**How to find the pressure that gives Li3Sb (Fm-3m) a wanted density**

Our question is simple to state: what pressure brings the density of Li3Sb (Fm-3m) to 3.62 g/cm³, to within 0.03 g/cm³? Calculations with PBE in SIESTA 5.4.2 will tell us. Runs are available at 0, 3, 6 and 9 GPa and at no other settings.

Starting at 0 GPa, the calculation returns 3.34 g/cm³. A value that is too low can be corrected with some basic physics: pressure raises the density. So we move to 3 GPa. This gives 3.61 g/cm³. This lies within the tolerance, so we are done.